Search over pressure for Ga3AlAs4 (P3m1). Goal: volume per atom = 23.331 Å³ within 0.070 Å³. Runs: PBE, GPAW. Runs are available only at 0, 1, 2, 3 and 4 GPa.

The first calculation, at 0 GPa, gives 23.876 Å³.

2 GPa was chosen next because pressure lowers the volume per atom and the value so far is too high. It gives 23.187 Å³.

Since the target falls between 0 GPa and 2 GPa, the next run is at 1 GPa. It gives 23.518 Å³.

The two neighbouring settings 1 GPa and 2 GPa bracket the target of 23.331 Å³, yet both results are outside the tolerance, so the search stops here. Nearest result: 23.187 Å³, for 2 GPa. Linear estimate of where the target would be reached: 1.6 GPa.